Among 12 crystals that contain oxygen, I searched for one whose mean nearest-neighbour distance equals 1.9092 Å to within 0.0200 Å, using SevenNet-0 calculations in SevenNet, one candidate at a time. The following table lists the mean atomic mass of each candidate, which was known before the search.

```json
[
  {"candidate": "Ba2TeO (R-3m)", "mean atomic mass (u)": 104.6},
  {"candidate": "La4SeSO4 (P2/m)", "mean atomic mass (u)": 73.1},
  {"candidate": "Lu2AlBiO6 (I4/m)", "mean atomic mass (u)": 68.2},
  {"candidate": "Ce2InRuO6 (P4/mmm)", "mean atomic mass (u)": 59.2},
  {"candidate": "ZrTiO4 (I4_1/a)", "mean atomic mass (u)": 33.8},
  {"candidate": "LaScTiSnO6 (F-43m)", "mean atomic mass (u)": 44.6},
  {"candidate": "DyAgO2 (I4_1/amd)", "mean atomic mass (u)": 75.6},
  {"candidate": "LuInO3 (R-3)", "mean atomic mass (u)": 67.6},
  {"candidate": "RbLaHf2O6 (Amm2)", "mean atomic mass (u)": 67.7},
  {"candidate": "Ba2NbBiO6 (Amm2)", "mean atomic mass (u)": 67.3},
  {"candidate": "ZrHfTi2O8 (Pmmm)", "mean atomic mass (u)": 41.1},
  {"candidate": "BaSr2Nb3O9 (P-3m1)", "mean atomic mass (u)": 49.0}
]
```

Among crystals that contain oxygen, a higher mean atomic mass has mostly gone with a larger mean nearest-neighbour distance in earlier results, and I chose candidates accordingly.

The mean nearest-neighbour distance of Ba2TeO, the first candidate, is 3.0579 Å.

To bring the result down, I turned to ZrHfTi2O8, which has a lower mean atomic mass of 41.1 u. Its result is 2.0156 Å.

The last two results, joined by a straight line, point to a mean atomic mass of about 34.6 u. Among those left, ZrTiO4 is closest, at 33.8 u. It yields 1.9113 Å.

This crystal is therefore the one I was looking for.